## Locating the biaxial strain in the (001) plane at which TaNb2CoRu8 (Cm) attains a given mean nearest-neighbour distance

We seek the biaxial strain in the (001) plane at which the mean nearest-neighbour distance of TaNb2CoRu8 (Cm) equals 2.7071 Å to within 0.0010 Å. The calculations use MACE-MPA-0 as implemented in MACE. Runs are limited to -1.5, -1, -0.5 and 0 %, and no intermediate settings are available.

A first calculation is made at -1 % and gives 2.6947 Å. Physically, stretching a crystal usually moves its atoms apart. As the value so far is too low, the next run was made with -0.5 %, which yields 2.7028 Å. Drawing a straight line through the two most recent points gives about -0.23 % for the target. The closest setting we can use is 0 %, and it yields 2.7067 Å. The target value is thus reached within the tolerance, and the search ends at this point.